Which strain along [100] under uniaxial stress brings ZrS3 (P2_1/m) to the set density

This search looks for the strain along [100] under uniaxial stress that brings the density of ZrS3 (P2_1/m) to 3.91 g/cm³, within 0.01 g/cm³, using PET-OMat-S+D3(BJ) in UPET. The settings open to us are limited to -2, -1, 0, +1 and +2 %.

At 0 % the result is 3.86 g/cm³.

Stretching a crystal usually lowers its density. With the current value too low, that points to -2 %, which gives 3.92 g/cm³.

This is within the tolerance, so the search ends.